This search examines 13 crystals of space group Amm2 for a Debye temperature of 445 K, with a tolerance of 10 K. Each candidate is calculated individually with MACE-MPA-0, using MACE 0.3.16.

As a basis for the selection, the table lists the previously known mean atomic mass of each candidate.

```
candidate    mean atomic mass (u)
ZrTiPb2O6                      65
LaTaCoAu                      144
MgZnCd2S4                      55
KLaRu2O6                       48
Ga12CoIr3                      92
V3CN2                          32
Y2Mn2AlSb                      73
Ta3W2N5                        98
Ta3Nb3Al4                      93
Fe2Co2NiPt                     81
Ni2PdPt3Si3                    99
Al4AsP3                        34
Ti4V4CN7                       32
```

Among crystals of space group Amm2, a higher mean atomic mass has in earlier results mostly gone with a lower Debye temperature, and the selection is guided accordingly. The first calculation, for Ta3Nb3Al4, gives 424 K. This is too low, so a crystal with a lower mean atomic mass is taken next. The choice is Ga12CoIr3, with a mean atomic mass of 92 u, and it gives 308 K. For Ga12CoIr3 the result departs from the target rather than approaching it. The mean atomic mass therefore cannot be the sole guide, and further candidates are examined. As the result falls short of the target, the next candidate should have a lower mean atomic mass. ZrTiPb2O6, at 65 u, is chosen and yields 253 K. With ZrTiPb2O6, the result moves in the opposite direction to that suggested by the rule of thumb. The mean atomic mass is clearly not all that counts, and the search continues with the remaining candidates. As the result falls short of the target, the next candidate should have a lower mean atomic mass. V3CN2, at 32 u, is chosen and yields 588 K. A straight line through the last two results puts the target at a mean atomic mass of about 46 u. Of the remaining candidates, KLaRu2O6 comes closest, at 48 u, and gives 449 K. It is thus the crystal that was sought, and the search ends here.